A density of 19.91 g/cm³, within 0.04 g/cm³, was sought for CdIr4 (R-3m) by varying the biaxial strain in the (0001) plane. All runs were performed with PBEsol in VASP 6.6.1. Calculations can be performed only at the following settings: -1.5, -0.75, 0, +0.75 and +1.5 %.

The search was begun at 0 %, where 19.71 g/cm³ was obtained.

Because stretching a crystal usually lowers its density, a value that is too low indicates on which side the next setting should lie. Accordingly, -0.75 % was tried, with a result of 19.91 g/cm³.

With this, the target was reached to within the tolerance after two runs in total.